We are looking among 14 crystals of the Cu3Au type for one with a Fermi velocity of 4.1 ×10⁵ m/s, give or take 0.2 ×10⁵ m/s. Each candidate is calculated separately with LDA in PySCF. The crystal structures were relaxed beforehand with PBEsol, a different method from the one used here.

Listed below is the known mean atomic mass for each of the candidates.

| candidate | mean atomic mass (u) |
|---|---|
| TiPd3 | 92 |
| PtRu3 | 125 |
| FeCo3 | 58 |
| CoNi3 | 59 |
| Mn3Pt | 90 |
| LuTl3 | 197 |
| Li3As | 24 |
| GdIr3 | 183 |
| FeNi3 | 58 |
| Fe3Ge | 60 |
| GdRu3 | 115 |
| YTl3 | 176 |
| ScPd3 | 91 |
| GdPt3 | 186 |

Earlier results for crystals of the Cu3Au type show that those with a higher mean atomic mass mostly have a higher Fermi velocity. We use this to choose the next candidate.

The first candidate is CoNi3, and its Fermi velocity comes out as 2.4 ×10⁵ m/s.

Since that is too low, we choose GdRu3, with a higher mean atomic mass of 115 u, and obtain 4.0 ×10⁵ m/s.

So this crystal is the one we were looking for.